We seek the biaxial strain in the (11-20) plane that brings the mean nearest-neighbour distance of SiO2 (P6_422) to 1.6076 Å. The tolerance is 0.0006 Å. Calculations use PBEsol in VASP. Calculations are available only at -3.6, -2.4, -1.2 and 0 %.

At 0 %, the result is 1.6169 Å.
The current result is too high. It is known that stretching a crystal usually moves its atoms apart. The search therefore moves to -1.2 %, which gives 1.6121 Å.
The last two runs suggest, by a straight line, about -2.3 %. The closest setting we can use is -2.4 %. It yields 1.6078 Å.
It matches the target of 1.6076 Å within the tolerance. No further runs are needed.